## Finding the biaxial strain in the (010) plane at which V2ZnO6 (C2/m) reaches a given band gap

The task is to determine at which biaxial strain in the (010) plane the band gap of V2ZnO6 (C2/m) comes to 3.684 eV within 0.020 eV. Each run is a GLLB-SC calculation in GPAW. Before these calculations, the structures were relaxed with r2SCAN, a different method. Only the settings -3, -1.5, 0, +1.5 and +3 % are open to calculation, so the search proceeds over this list alone.

The first run, at 0 %, gives 3.568 eV. The result falls short of the target. To learn which way to go, we add a run at +3 %, which yields 3.797 eV. A straight line through the last two runs reaches the target at about +1.5 %. The nearest available setting is +1.5 %, and it gives 3.679 eV. That is close enough to 3.684 eV to meet the tolerance, and the search is therefore finished.